Which of 8 cobalt-doped crystals has a gap between filled and empty levels of 0.61 eV, within 0.02 eV? We calculate the gap between filled and empty levels one candidate at a time with rVV10 in the unnamed code. Here is the change in volume per atom of each candidate, as found in earlier calculations.

```
candidate	crystal structure	defect	change in volume (%)
SnSe2	CdI2 type	Co-doped, cell of 27 atoms	-3.205
HfS2	CdI2 type	Co-doped, cell of 27 atoms	-3.568
GaSe	P-6m2	Co-doped, cell of 32 atoms	-1.403
Sb2S3	Pnma	Co-doped, cell of 40 atoms	-1.169
GeSe	Pnma	Co-doped, cell of 32 atoms	-0.482
SnS2	CdI2 type	Co-doped, cell of 27 atoms	-4.984
NiO2	CdI2 type	Co-doped, cell of 54 atoms	-0.148
CrCl3	R-3	Co-doped, cell of 32 atoms	-0.976
```

For cobalt-doped crystals, earlier results suggest a simple guide: a larger change in volume per atom usually comes with a larger gap between filled and empty levels.

1. Our first calculation is for Co-doped HfS2, and it gives a gap between filled and empty levels of 0.00 eV.
2. That is too low, so the next candidate should have a larger change in volume per atom: Co-doped Sb2S3, with −1.169 %. It gives 0.62 eV.

That lies close enough to 0.61 eV, so this is the crystal the search was meant to find.